# Search among crystals that contain hafnium for a given band gap

Using WC in Quantum ESPRESSO, the band gap is calculated for candidates from 10 crystals that contain hafnium in turn until one lies within 0.1 eV of 3.0 eV. Geometries come from a prior relaxation with PBEsol. The mean atomic mass is already known for every candidate and is listed below.

| candidate | mean atomic mass (u) |
|---|---|
| KLaHf2O6 (Amm2) | 63.10 |
| ZrHfO4 (P-4m2) | 55.62 |
| ZrHfTiPb3O9 (P3m1) | 72.21 |
| HfSiGeSnO8 (Imm2) | 43.83 |
| ZrHfSe4 (P-4m2) | 97.60 |
| HfRu (CsCl type) | 139.78 |
| Hf3SnO8 (Pmmm) | 65.18 |
| ZrHfN2 (P4mm) | 74.43 |
| Zr2HfTiO8 (C222) | 44.73 |
| SrHfCO (P3m1) | 73.53 |

The candidates are crystals that contain hafnium. For such crystals that contain hafnium, earlier results link a higher mean atomic mass with a smaller band gap in most cases. The choice relies on this link.

Starting with Hf3SnO8, the result is 2.0 eV. The value falls short of the target, so the search moves to a lower mean atomic mass. Zr2HfTiO8, at 44.73 u, gives 3.0 eV. This crystal meets the target, which ends the search.